### The volume per atom of TaS2 (R-3m) as a function of pressure: search for the target value

Sought is the pressure at which TaS2 (R-3m) has a volume per atom of 18.88 Å³, within 0.09 Å³. Calculations with rev-vdW-DF2 in Quantum ESPRESSO are used. Calculations can be carried out only at 0, 2, 4 and 6 GPa.

A first run is made at 0 GPa, giving 19.61 Å³. It is known that pressure lowers the volume per atom. With the current value too high, 2 GPa was therefore chosen next, and 18.83 Å³ was obtained. With this, 18.88 Å³ is matched within the tolerance after two runs, and the search is closed.